We want a mean nearest-neighbour distance of 1.912 Å for Si6GeC5 (Cm), within 0.002 Å. The setting to change is the pressure. All runs are PBE calculations in GPAW. The available settings are 0, 4, 8 and 12 GPa. Runs at any other setting are not possible.

At 0 GPa, the first run gives 1.935 Å. The last run gives a value that is too high. The next setting follows from the fact that pressure usually brings the atoms closer together. It is 8 GPa, and it gives 1.911 Å. The value matches 1.912 Å within the tolerance, and no further run is needed. To hit 1.912 Å exactly, the setting would be about 7.67 GPa, interpolated between the runs.